Selection of a crystal from films with (11-20) faces by its surface energy

This search covers 15 films with (11-20) faces. It looks for a surface energy of 0.566 J/m², within 0.070 J/m². Each run is an r2SCAN calculation in the unnamed plane-wave code for a single candidate.

Earlier calculations give the mean nearest-neighbour distance for every candidate. The table lists them.

```
candidate          crystal structure    film  mean nearest-neighbour distance (Å)
AlCu(11-20)                     R-3m   4.1 Å                                 2.54
InCuO2(11-20)                   R-3m   5.0 Å                                 1.88
CdHgTeS(11-20)                   R3m   4.5 Å                                 2.55
Al3InN4(11-20)                  P3m1   6.4 Å                                 1.85
In4CdSb4S(11-20)                 R3m   6.8 Å                                 2.72
NbN(11-20)                   WC type  10.4 Å                                 2.17
TiSiC2(11-20)                   P3m1   6.4 Å                                 1.88
CaZnO2(11-20)                   R-3m   6.4 Å                                 2.08
In2O3(11-20)                    R-3c   5.5 Å                                 2.08
Ga2In3As5(11-20)                 R3m   4.2 Å                                 2.48
Zn2Cd2SeS3(11-20)                R3m   4.0 Å                                 2.35
LuGaO3(11-20)                    R3c  10.8 Å                                 1.94
In3AsP2(11-20)                  P3m1   6.3 Å                                 2.55
Ga2BSbAs2(11-20)                P3m1   3.9 Å                                 2.23
MgZn2N2(11-20)                 P-3m1   9.9 Å                                 1.93
```

The choice of candidates relies on earlier results for films with (11-20) faces. There, the surface energy mostly falls as the mean nearest-neighbour distance rises. Those with a larger mean nearest-neighbour distance mostly have a lower surface energy.

1. The first candidate is InCuO2(11-20). Its surface energy comes out as 1.119 J/m².
2. The value lies above the target. So the next candidate should have a larger mean nearest-neighbour distance. CaZnO2(11-20) is chosen, at 2.08 Å. Its result is 1.330 J/m².
3. Against expectation, CaZnO2(11-20) moved the result away from the target. The mean nearest-neighbour distance does not explain everything. Since the value is too high, Zn2Cd2SeS3(11-20) follows. Its mean nearest-neighbour distance of 2.35 Å is larger. The calculation gives 0.362 J/m².
4. A linear estimate from the last two results gives a mean nearest-neighbour distance of about 2.29 Å. The closest remaining candidate is Ga2BSbAs2(11-20), with 2.23 Å. Its result is 0.588 J/m².

This is the crystal looked for. The search concludes.